# Setting the in-plane stress of AlBN2 (Cm) by adjusting the biaxial strain in the (001) plane

We want the biaxial strain in the (001) plane at which AlBN2 (Cm) has an in-plane stress of −5.48 GPa, give or take 0.50 GPa, and find it with PET-OMat-S in UPET. The runs are restricted to -1, -0.5, +0.5 and +1 %. No other settings can be used.

We start at +1 %, which gives 4.85 GPa. As more stretching needs more tensile stress, and the result so far is too high, +0.5 % is tried next. It yields 2.47 GPa.

The linear estimate based on the last two results is about −1.17 %, so the next run is at −1 %, the nearest available setting. It gives −5.49 GPa. That is within the tolerance, and the search is complete.